To find the strain along [010] under uniaxial stress for which the density of Zr6CN5 (C2/m) equals 6.999 g/cm³ within 0.005 g/cm³, we run a series of SevenNet-0 calculations in SevenNet. We can run calculations at -2, -1, 0, +1 and +2 %, and at no other settings.

We start at -2 %, which gives 7.047 g/cm³. So far the value is too high. Since stretching a crystal usually lowers its density, the next run moves to the side that this points to, with -1 %, and gives 7.022 g/cm³.

A straight line through the last two runs reaches the target at about -0.1 %. The nearest available setting is 0 %, which gives 6.997 g/cm³. This is close enough to the target of 6.999 g/cm³, within the tolerance, and the search ends after three runs.